We searched 12 crystals of space group R-3m for one with a transverse speed of sound of 1.2 km/s, to within 0.1 km/s. Candidates were calculated one after the other with MACE-MPA-0 in MACE. The table below lists the mean atomic mass of each candidate, which is already known.

| candidate | mean atomic mass (u) |
|---|---|
| Cd3BiO8 | 56.2 |
| AlInBi2 | 139.9 |
| Zr5As3C2 | 70.5 |
| Pb5SeS4 | 124.3 |
| VMoN2 | 43.7 |
| TiSn3S8 | 55.0 |
| NiAg | 83.3 |
| ZrHf2Nb2N5 | 70.4 |
| HfGeO4 | 52.5 |
| Zr4HfSe10 | 88.9 |
| ZrHfO4 | 55.6 |
| RbKSn2O3 | 58.6 |

For crystals of space group R-3m, earlier results indicate that the transverse speed of sound is mostly lower where the mean atomic mass is higher. The choice of candidates follows this trend. Starting with RbKSn2O3, we obtain a transverse speed of sound of 2.0 km/s. The value lies above the target. A crystal with a higher mean atomic mass is therefore next: Zr4HfSe10, whose mean atomic mass is 88.9 u. It gives 2.5 km/s. Here the rule of thumb does not hold: Zr4HfSe10 moves the result away from the target. Other factors besides the mean atomic mass evidently matter, and the search continues. Since the result is too high, we moved to a higher mean atomic mass and calculated AlInBi2 (139.9 u), obtaining 1.2 km/s. This crystal therefore meets the requirement, and no further candidates need to be calculated.